**Screening crystals that contain potassium for a target mean nearest-neighbour distance**

This entry searches 12 crystals that contain potassium for a mean nearest-neighbour distance of 3.011 Å within 0.050 Å, calculating one candidate at a time by PBE+D3 in CP2K.

For every candidate I already have the mean atomic mass, as the following table shows.

| candidate | structure | mean atomic mass (u) |
|---|---|---|
| K2NaAlF6 | Fm-3m | 24.22 |
| K4HI3 | P4/mmm | 67.26 |
| KInCu2O4 | Amm2 | 43.13 |
| KClO4 | F-43m | 23.09 |
| K2NaAlAs2 | Ibam | 46.34 |
| KLuS2 | R-3m | 69.55 |
| KLiSO | P3m1 | 23.52 |
| KIO3 | R3m | 42.80 |
| KCl | rock salt | 37.27 |
| K4HgAs2 | R-3m | 72.40 |
| KAu2 | P6/mmm | 144.35 |
| K4HBr3 | P4/mmm | 49.64 |

In earlier results for crystals that contain potassium, crystals with a higher mean atomic mass mostly had a larger mean nearest-neighbour distance. I rely on this when picking the next candidate.

A first calculation, for KLuS2, gives a mean nearest-neighbour distance of 2.812 Å. The result stays under the target, so the next candidate should have a higher mean atomic mass. For K4HgAs2, with 72.40 u, I get 3.013 Å. This crystal fits 3.011 Å, and it ends the search after two runs.